## Searching among crystals of space group Imm2 for a given isotopically pure lattice thermal conductivity at 300 K

Among 15 crystals of space group Imm2, we look for one whose isotopically pure lattice thermal conductivity at 300 K is 31.7 W/(m K), allowing 1.0 W/(m K). Each candidate's isotopically pure lattice thermal conductivity at 300 K is calculated in turn using PBEsol in VASP 6.6.1.

Earlier calculations provide the Debye temperature for each of the candidates, which we collect in the table below.

| candidate | elastic Debye temperature (K) |
|---|---|
| In3Sb2As | 206.7 |
| AlGa2AsP2 | 413.1 |
| Cd3Te2Se | 167.3 |
| Zn3Te2Se | 237.9 |
| AlGa2Sb2As | 286.3 |
| GaInBP3 | 436.6 |
| AlGa2P2N | 499.8 |
| Ga2InAs3 | 293.3 |
| Cd2HgS3 | 196.7 |
| Al2Se2S | 279.0 |
| Zn2HgSe2S | 227.8 |
| AlGaInP3 | 392.1 |
| Al3AsP2 | 469.4 |
| AuSi2P3 | 376.5 |
| ZnCd2S3 | 254.9 |

For crystals of space group Imm2, earlier results indicate that the Debye temperature and the isotopically pure lattice thermal conductivity at 300 K mostly rise together, with a higher Debye temperature going with a higher isotopically pure lattice thermal conductivity at 300 K. We let this guide the search.

We start with Al2Se2S and obtain an isotopically pure lattice thermal conductivity at 300 K of 9.9 W/(m K).

The value is too low. A higher Debye temperature should help, so we take Al3AsP2, whose Debye temperature is 469.4 K, and obtain 41.0 W/(m K).

A straight line through the last two results puts the target at a Debye temperature of about 412.5 K. Of the candidates left, AlGa2AsP2 comes nearest with 413.1 K, and it gives 37.1 W/(m K).

That is too high, so the next candidate should have a lower Debye temperature: AlGaInP3, with 392.1 K, which gives 32.3 W/(m K).

The search is thus finished after four runs, since this crystal is the one we set out to find.